We look for the share of Sb replaced by P that gives AlSb (zinc blende) a lattice parameter a of 5.649 Å, within 0.030 Å, using PBEsol calculations in VASP. For this exercise, the available settings are limited to 0, 25, 50, 75 and 100 %.

The first run, at 50 %, gives 5.813 Å. This is too high, and a single run does not show which way to go, so a second run is made at 75 %. It gives 5.642 Å. The target of 5.649 Å is now met within the tolerance, and the search is complete. Exactly 5.649 Å corresponds, by interpolation between the runs, to about 74.0 %.